Volume per atom of BaTiO3 (cubic perovskite) as a function of biaxial strain in the (001) plane

The biaxial strain in the (001) plane is sought at which the volume per atom of BaTiO3 (cubic perovskite) comes to 13.444 Å³, to within 0.030 Å³. Runs use PBE with VASP. Calculations are available only at 0, +1, +2 and +3 %.

At 0 %, the starting point, the result is 13.121 Å³. So far the value is too low. It is known that stretching a crystal usually gives it more volume. Accordingly +1 % is tried next and yields 13.289 Å³. By linear estimate from the last two runs, the target lies near +1.9 %. The run at +2 %, the closest setting available, gives 13.463 Å³. The result meets the target of 13.444 Å³ within the tolerance. The search is complete.